The aim is to find the strain along [0001] under uniaxial stress at which the uniaxial stress of MgBe2N2 (P-3m1) reaches -3.97 GPa, within 0.40 GPa. This is determined by a series of PBEsol calculations in VASP 6.6.1. Calculations are available only at the following settings: -1, -0.5, +0.5 and +1 %.

The initial setting is +0.5 %. This gives 1.98 GPa. So far the value is too high. It is known that more stretching needs more tensile stress. The search therefore moves to -1 %, and the result is -4.13 GPa. This agrees with the target of -3.97 GPa within the tolerance, and the search ends after two runs. Exactly -3.97 GPa would, by interpolation between the runs, correspond to a setting of about -0.961 %.